**Screening crystals that contain scandium for a target density**

The search covers 15 crystals that contain scandium, with the goal of a density of 3.912 g/cm³ within 0.100 g/cm³. One candidate at a time is calculated with rVV10, run in VASP 6.6.1. The table below gives the known mean atomic mass of every candidate.

```
candidate    structure  mean atomic mass (u)
Sc2GeSb2Te7       P3m1                108.27
Sc2Ge2Se5        P-3m1                 70.00
ScPt         CsCl type                120.02
ScB2N3           P-6m2                 18.10
ScAlN2          P4/mmm                 24.99
Sc2GeSe4           R3m                 68.35
MgSc         CsCl type                 34.63
Sc2Ge2Te5        P-3m1                 97.02
ScAlGaInO6          R3                 35.25
ScVBr6           P-31m                 71.92
ScAl3N4          P-43m                 22.74
ScGe2SbS5         P3m1                 52.48
ScGe2SbSe5        P3m1                 78.54
ScGaGe2S5         P3m1                 46.69
Sc2CCl2          P-3m1                 34.56
```

Earlier results for crystals that contain scandium show that those with a higher mean atomic mass mostly have a higher density. This trend guides the choice of the next candidate.

The search starts with ScVBr6. Its calculated density is 4.053 g/cm³.

The result lies above the target, so the next choice is Sc2Ge2Se5, with a lower mean atomic mass of 70.00 u. This gives 4.750 g/cm³.

The result for Sc2Ge2Se5 moved away from the target, contrary to the rule of thumb, so the mean atomic mass is evidently not all that counts. The search continues. Since the last result is too high, ScGe2SbS5 is chosen next for its lower mean atomic mass of 52.48 u. The calculation gives 3.924 g/cm³.

This is the crystal the search was looking for, so no further candidates need to be checked.